Screening films with (110) faces for a given value of electron affinity

Which of 14 films with (110) faces has an electron affinity of 4.49 eV, within 0.10 eV? The electron affinity is calculated with r2SCAN in GPAW, one candidate at a time.

Earlier calculations give the following band gap for each of the candidates.

| candidate | crystal structure | film | band gap (eV) |
|---|---|---|---|
| CdSe(110) | zinc blende | 8.7 Å | 1.758 |
| LaSO(110) | Cmce | 13.4 Å | 2.081 |
| RbKIBr(110) | P4/mmm | 10.4 Å | 4.756 |
| ZrHfO4(110) | I4_1/a | 7.1 Å | 4.090 |
| AlPO4(110) | C222_1 | 10.2 Å | 5.960 |
| Cd3TeSe2(110) | Cmc2_1 | 4.3 Å | 2.548 |
| Rb2SiF6(110) | Fm-3m | 9.2 Å | 7.613 |
| InAgSe2(110) | I-42d | 8.6 Å | 1.417 |
| SrCaTe2(110) | P4/mmm | 19.4 Å | 2.168 |
| CuInS2(110) | I-42d | 5.8 Å | 1.195 |
| BSb(110) | zinc blende | 9.2 Å | 0.320 |
| ZnCu2GeSe2S2(110) | Pmn2_1 | 10.0 Å | 1.266 |
| Cs2NaInCl6(110) | Fm-3m | 7.4 Å | 3.883 |
| BP(110) | zinc blende | 20.8 Å | 0.603 |

Since earlier results for films with (110) faces show that those with a larger band gap mostly have a smaller electron affinity, the band gap of each candidate offered a guide to where its electron affinity would lie.

LaSO(110) is calculated first. Its electron affinity is 1.62 eV.

The result is too low. Turning to a smaller band gap, the next candidate is BSb(110) (0.320 eV), which gives 4.56 eV.

The crystal therefore meets the condition, and no further candidates need to be checked.